# Finding the biaxial strain in the (001) plane at which InNi2Sn (Heusler) reaches a target in-plane stress

To locate the biaxial strain in the (001) plane at which InNi2Sn (Heusler) attains an in-plane stress of 2.039 GPa within 0.200 GPa, we performed PET-OMat-S calculations in UPET 0.3.1 at several settings. Runs are available at -2, -1, +1 and +2 % and at no other setting.

At -2 %, the starting point of the search, the result is -1.740 GPa. As the current result is too low and more stretching needs more tensile stress, the search continues on the side this indicates, with +1 %. That run gives 0.947 GPa.

From a straight line through the last two points, the target should lie at about +2.2 %. The closest setting that can be used is +2 %, which yields 1.921 GPa. This lies within the tolerance around the target of 2.039 GPa, so the search ends here after three runs.